Using r2SCAN in GPAW, we calculate the volume per atom of 12 crystals of four elements one after the other until one of them comes within 0.6 Å³ of 11.1 Å³.

We start from the known mean atomic mass of each candidate, listed here.

| candidate | structure | mean atomic mass (u) |
|---|---|---|
| Zr3WSi2Ge2 | Pm | 82.4 |
| YNi2B2C | I4/mmm | 40.0 |
| K2TiWO6 | P4/mmm | 40.6 |
| Sr3HfTi2O9 | P4/mmm | 45.4 |
| Cs2CdPbBr6 | P4/mmm | 106.5 |
| Al2InAs2N | I-4m2 | 55.4 |
| Cu2GeSnP4 | I-4 | 55.3 |
| AlGaIn2As4 | P-4m2 | 78.3 |
| MgPb2Se2S | P3m1 | 104.8 |
| Sr2MgTeO6 | Fm-3m | 42.3 |
| CrMoSiC | R3m | 47.0 |
| KRu2BiO6 | Imm2 | 54.6 |

Earlier results for crystals of four elements show that those with a higher mean atomic mass mostly also have a larger volume per atom. We used this to guide the choice of candidates.

First we calculate Cu2GeSnP4 and obtain 19.9 Å³. To bring the value down, we take YNi2B2C, which has a lower mean atomic mass (40.0 u). This gives 10.7 Å³. This is within the tolerance of the target value, so this crystal is the one we wanted and no further candidates need to be checked.